Finding the biaxial strain in the (0001) plane that gives ZnBeO2 (P3m1) a chosen birefringence

Task: find the biaxial strain in the (0001) plane at which ZnBeO2 (P3m1) has a birefringence of 0.061, give or take 0.002. Each run uses PBEsol in Quantum ESPRESSO. The geometries come from an earlier relaxation with PBE. We can only run the calculations at -1.5, -0.75, 0, +0.75 and +1.5 %.

We start at +1.5 %. The result is 0.038. The first setting was the outermost one available. Its value was too low. So the remaining choices all lie on one side. We try 0 % next and obtain 0.055. Fit a straight line to the last two points. It meets the target at about -0.53 %. So the next run is at -0.75 %, the nearest setting, and gives 0.060. This is within the tolerance, so the search ends.

All of these runs are collected in the following table. They appear in the order they were carried out.

| strain (%) | birefringence, extraordinary less ordinary index |
|---|---|
| 1.5 | 0.038 |
| 0 | 0.055 |
| -0.75 | 0.060 |